The task here is to find the strain along [010] under uniaxial stress at which GeSe (Pnma) has a transverse strain of 0.7 %, allowing 0.1 % either way. The calculations use rev-vdW-DF2 in VASP. I can only run the calculation at the following settings: -1.5, -0.75, +0.75 and +1.5 %.

My first run is at +1.5 %. The result is -0.7 %. My result is too low at this point. Since a crystal that is stretched in one direction usually shrinks across it, the next setting should be +0.75 %. It gives -0.3 %. The direction was right and the step too small. At -0.75 %, further on, the value is 0.3 %. A linear estimate based on the last two runs gives about -1.75 %. Since -1.5 % is the nearest setting available, I run it and find 0.7 %. The result is close enough to the target, so I end the search after four runs.